## Finding the pressure at which Zn3GeO4 (Cm) has a desired volume per atom

The aim was to find the pressure at which Zn3GeO4 (Cm) attained a volume per atom of 12.10 Å³ within 0.05 Å³. Calculations were performed with PBEsol in GPAW 26.7.0. Only the settings 0, 2, 4, 6 and 8 GPa were available for the calculations.

The starting point was 0 GPa, with a result of 12.61 Å³.

The result was too high, so the next setting was taken on the side indicated by the relation that pressure lowers the volume per atom. 4 GPa was then calculated, giving 12.09 Å³. With this value within the tolerance, the search ended.